Setting the in-plane stress of Nb3SnPb2O9 (P-3m1) by biaxial strain in the (0001) plane

For Nb3SnPb2O9 (P-3m1), we look for the biaxial strain in the (0001) plane that brings the in-plane stress to 2.4 GPa, to within 0.2 GPa, using PET-OMAD-S calculations in UPET 0.3.1. For this, the options are -1.6, -0.8, +0.8 and +1.6 %, with nothing outside that list.

The first run, at −0.8 %, gives −1.2 GPa. +0.8 % comes next, because the value is too low and more stretching needs more tensile stress. This run gives 1.2 GPa. By a linear estimate from the last two points, the target sits at about +1.60 %. The run at +1.6 %, the closest available, gives 2.5 GPa. Close enough to 2.4 GPa, so no further runs are needed.